Sought: a crystal among 13 crystals of four elements with a transverse speed of sound of 2.5 km/s, to within 0.1 km/s. Calculations use PET-OMAD-S in UPET, one candidate after another. Earlier calculations give the mean nearest-neighbour distance of each candidate, as listed below.

| candidate | mean nearest-neighbour distance (Å) |
|---|---|
| Zr7HfC2N6 (Pm) | 2.2659 |
| Pd4Te3Se4S (P1) | 2.5278 |
| LiIn2CuS4 (I-4) | 2.3468 |
| Ga6SbAs2P3 (P3m1) | 2.4012 |
| Bi4TeSeO4 (Cmmm) | 2.5262 |
| ZrHf3Ta2N6 (C2) | 2.2039 |
| AlIn2BAs4 (Cm) | 2.3200 |
| Al2GaAg3S6 (P31m) | 2.3999 |
| Ti2Ta2VC5 (R-3m) | 2.1506 |
| MgHgTeSe (R3m) | 2.6768 |
| AgHgPS3 (Cc) | 2.2477 |
| Ga3In2AsN6 (P3m1) | 1.9917 |
| TaAl2SbO8 (P2) | 1.9033 |

For crystals of four elements, earlier results show that the transverse speed of sound is mostly lower when the mean nearest-neighbour distance is larger, so the next candidate is chosen with that in mind. Calculated first, Pd4Te3Se4S gives a transverse speed of sound of 1.7 km/s. Since the value is too low, AlIn2BAs4 follows, with its smaller mean nearest-neighbour distance of 2.3200 Å. The result is 2.5 km/s. This crystal meets the target within the tolerance, which ends the search.